Which biaxial strain in the (100) plane brings the maximum zone-centre phonon frequency without LO shift of HfSiSe (P4/nmm) to 345.0 cm⁻¹? We accept anything within 0.7 cm⁻¹. To find out, we run r2SCAN in VASP. Nothing between the listed points is computed. The available settings are -1, 0, +1 and +2 %.

First try: 0 %. That gives 339.9 cm⁻¹. The result is too low. We need a second point to see the trend. At +2 % we get 330.9 cm⁻¹. A linear estimate from the last two points puts the target near −1.1 %. We run at −1 %, the closest available setting. That gives 344.8 cm⁻¹. This is close enough to 345.0 cm⁻¹. We are done, after three runs.